Out of 8 crystals that contain magnesium, which one has an effective hole mass of 0.348 mₑ within 0.010 mₑ? Candidates are calculated one at a time with MS1 in VASP 6.6.1 to answer this.

The candidates and their band gaps, as obtained in earlier calculations, are as follows:

| candidate | band gap (eV) |
|---|---|
| MgGa2Te4 (I-4) | 1.8 |
| MgGeN2 (I-42d) | 3.1 |
| MgGa2Se4 (I-4) | 2.4 |
| MgCdS2 (P3m1) | 2.5 |
| MgGa2Te2Se2 (C2) | 1.8 |
| MgZn3Se4 (P3m1) | 1.9 |
| MgGa2Te3Se (P1) | 1.9 |
| MgGa2TeSe3 (P1) | 2.1 |

Earlier results for crystals that contain magnesium show that those with a larger band gap mostly have a larger effective hole mass, which helps guide the choice of the next candidate. The first candidate is MgGeN2, and its effective hole mass comes out at 0.591 mₑ. As the result lies above the target, the search continues with MgCdS2, where the band gap is smaller at 2.5 eV, and obtains 0.582 mₑ. Being too high, this calls for a candidate with a band gap that is smaller. MgGa2Te3Se, at 1.9 eV, gives 0.401 mₑ. The result is too high, so a crystal whose band gap is smaller comes next. That is MgGa2Te4 (1.8 eV), which gives 0.339 mₑ. Since this meets the target value 0.348 mₑ, the search is finished.